We want to find, among 9 films with (001) faces that contain oxygen, one with an ionisation energy of 6.5 eV (within 0.1 eV). Each candidate is calculated in turn using r2SCAN in the unnamed plane-wave code. From earlier calculations, the mean nearest-neighbour distance of each candidate is already known:

| candidate | crystal structure | film | mean nearest-neighbour distance (Å) |
|---|---|---|---|
| GaBiO3(001) | Pcca | 19.8 Å | 1.9031 |
| CdO(001) | P4_2/mnm | 3.6 Å | 2.0534 |
| Ag2CO3(001) | P2_1/m | 14.8 Å | 1.5763 |
| LiNbO3(001) | C2/c | 9.8 Å | 1.8567 |
| Bi2SO2(001) | Pnnm | 5.7 Å | 2.2500 |
| Li2O(001) | Pnma | 14.6 Å | 1.9063 |
| Li2SO4(001) | P2_1/c | 7.9 Å | 1.5951 |
| ThGeO4(001) | I4_1/a | 11.5 Å | 1.8636 |
| Mg3Zn2O5(001) | Immm | 15.1 Å | 2.0681 |

To choose the next candidate, it helps that for films with (001) faces that contain oxygen a larger mean nearest-neighbour distance has mostly gone with a lower ionisation energy in earlier results.

The first candidate is CdO(001), with an ionisation energy of 6.1 eV.

This is too low. Going to a smaller mean nearest-neighbour distance leads to Li2O(001), at 1.9063 Å, which gives 4.0 eV.

With Li2O(001) the value went the wrong way, contrary to the expected trend. The mean nearest-neighbour distance clearly does not determine everything. Since the result is too low, I moved to a crystal with a smaller mean nearest-neighbour distance, namely Ag2CO3(001) (1.5763 Å), which gives 6.5 eV.

That is within tolerance, so this crystal is the answer to the search.